## Finding the biaxial strain in the (001) plane that gives Zn3Cd3Te5S (Cm) the density we want

We want the biaxial strain in the (001) plane at which the density of Zn3Cd3Te5S (Cm) reaches 5.90 g/cm³, within 0.01 g/cm³, and we find it with LDA calculations in SIESTA. Here the calculations cover -1.5, -1, -0.5 and 0 % and no other settings.

The first run, at 0 %, gives 5.80 g/cm³. Right now we are too low. Here the physics helps: stretching a crystal usually lowers its density. That points us to −0.5 %, which gives 5.84 g/cm³.

The last step helps but doesn't reach the target, so we continue to −1 %. That gives 5.87 g/cm³. Fitting a straight line to the last two results, we land at roughly −1.50 %. The closest setting is −1.5 %, and there we get 5.91 g/cm³. We now hit 5.90 g/cm³ within the tolerance, which finishes the search after four runs.